Finding the biaxial strain in the (100) plane at which the mean nearest-neighbour distance of ZrPbSeO2 (P4mm) is 2.319 Å, within 0.001 Å, took several PBE calculations in CP2K, which I describe below. Runs are possible only at -2, -1, 0, +1 and +2 %, so that is the set of settings to choose from.

My starting point was 0 %, and the result there was 2.312 Å. Since the value was too low and stretching a crystal usually moves its atoms apart, the sensible next step was +2 %. It gave 2.319 Å. Since this lies within the tolerance, the search was complete after two runs.